Which of the films with (11-20) faces has the electron affinity we want?

Here we have 13 films with (11-20) faces, and we look for one with an electron affinity of 3.727 eV, within 0.100 eV. The electron affinity is calculated for one candidate at a time with LDA in VASP.

Earlier calculations give us the band gap of every candidate, listed here:

```
candidate             crystal structure                   film  band gap (eV)
Mg2ZnCdO4(11-20)                   P3m1                  6.6 Å          1.770
HfSiC2(11-20)                      P3m1                  5.0 Å          0.440
Al2Ga2In2As5P(11-20)                  –  8 Å, P at the surface          1.040
GaAlP2(11-20)                      P3m1                 11.5 Å          1.424
Si2Ge3Sn(11-20)                    P3m1        8.0 Å, H-capped          1.094
AlIn4As2P3(11-20)                   R3m                  6.2 Å          0.437
Al3GaAsP3(11-20)                    R3m                  5.8 Å          0.321
Hg2TeS(11-20)                       R3m                  4.3 Å          1.229
YAlO3(11-20)                       P3m1                  6.6 Å          3.263
Al2InBSb4(11-20)                    R3m                  4.2 Å          1.223
GaInAsN(11-20)                      R3m                  7.1 Å          0.209
MgCdTe2(11-20)                     P3m1                  9.1 Å          2.042
BaSrCuBrO2(11-20)                   R3m                  6.1 Å          1.300
```

To choose well, we use what earlier results show for films with (11-20) faces, namely that a larger band gap mostly comes with a smaller electron affinity.

1. For AlIn4As2P3(11-20), the first one we try, the electron affinity is 4.938 eV.
2. Too high. So we look for a larger band gap and choose GaAlP2(11-20), at 1.424 eV. Its result is 4.297 eV.
3. A straight line through the last two results puts the target at a band gap of about 2.302 eV. Of the crystals left, MgCdTe2(11-20) comes nearest, with 2.042 eV, and it gives 3.773 eV.

This crystal meets the target of 3.727 eV, so no more candidates need to be checked. In total the search took three runs.